The lattice parameter a of KLiTa2O6 (R32) should reach 5.394 Å within 0.006 Å. The pressure is varied to find the point. Method: r2SCAN, program: the unnamed code. The available settings are 0, 2, 4 and 8 GPa. No others can be run.

First setting 0 GPa. The value comes out as 5.503 Å. The value so far is too high. It is known that pressure usually shortens the lattice parameters. So the next setting is 4 GPa. It gives 5.443 Å. The last two points on a straight line give about 7.3 GPa for the target. The run goes to 8 GPa, the nearest option, and gives 5.392 Å. This is close enough. The search is complete after three runs.